**Pressure as a control on the density of SiGeO4 (Fmmm)**

The aim is to find the pressure at which SiGeO4 (Fmmm) attains a density of 2.63 g/cm³, to within 0.01 g/cm³. Calculations with rigid-ion Morse in LAMMPS provide the answer. Only the settings 0, 4, 8, 12 and 16 GPa enter the calculations, so the answer must come from among them.

Starting at 0 GPa, we find 2.33 g/cm³. The value so far is too low. Since pressure raises the density, the search moves to 8 GPa, which gives 2.49 g/cm³.

The linear estimate from the last two runs points to about 15.0 GPa. We run the nearest available setting, 16 GPa, and obtain 2.63 g/cm³. The value now falls within the tolerance, which ends the search after three runs.